For Zn3CdHgS5 (R3m), the density depends on the biaxial strain in the (0001) plane. Runs with WC in SIESTA find the biaxial strain in the (0001) plane that gives 5.156 g/cm³, within 0.010 g/cm³. The available settings are -1.6, -0.8, 0, +0.8 and +1.6 %. No other setting can be run.

Run 1 is at 0 %. It gives 5.110 g/cm³.

Result so far: too low. From physics, stretching a crystal usually lowers its density. The search therefore continues with -1.6 %, which gives 5.210 g/cm³.

The last two runs define a straight line. It meets the target near -0.74 %. The closest setting is -0.8 %, which gives 5.159 g/cm³.

This matches 5.156 g/cm³ within the tolerance. The search stops after three runs.

The table gives every run in sequence.

| strain (%) | density (g/cm³) |
|---|---|
| 0 | 5.110 |
| -1.6 | 5.210 |
| -0.8 | 5.159 |